### Screening crystals that contain bismuth by Young's modulus

Task: find, among 10 crystals that contain bismuth, a crystal whose Young's modulus is 87 GPa (tolerance 6 GPa). Method: PET-OMAD-S, program: UPET, one candidate per run. The table gives the mean nearest-neighbour distance of the candidates, taken from earlier calculations.

| candidate | structure | mean nearest-neighbour distance (Å) |
|---|---|---|
| NiBiSe | P2_13 | 2.508 |
| Ca3Bi2 | P-3m1 | 3.196 |
| GaMo6Bi | Pm-3 | 2.521 |
| InCuAu2Bi | P3m1 | 2.738 |
| In2Bi3Sb | P-6m2 | 3.122 |
| TaBiS2 | R-3m | 2.669 |
| Bi4SbAs3 | R3m | 2.847 |
| PtBi2 | Pa-3 | 2.776 |
| PtBi | NiAs type | 2.807 |
| TaNb3BiAsP2 | Pmm2 | 2.576 |

The choice is guided by earlier results for crystals that contain bismuth: in these, a larger mean nearest-neighbour distance mostly comes with a lower Young's modulus.

For PtBi2, the first candidate, the calculated Young's modulus is 75 GPa.

Too low. Next is a crystal with a smaller mean nearest-neighbour distance, namely InCuAu2Bi (2.738 Å), which gives 29 GPa.

Against expectation, InCuAu2Bi moved the result away from the target. The mean nearest-neighbour distance alone does not determine the outcome. The search goes on. To raise the result, TaNb3BiAsP2 is taken next, with a smaller mean nearest-neighbour distance of 2.576 Å. It gives 167 GPa.

Linear estimate: mean nearest-neighbour distance about 2.670 Å. Nearest remaining candidate: TaBiS2, 2.669 Å. Result: 93 GPa.

This is the crystal that was looked for. The search took four runs.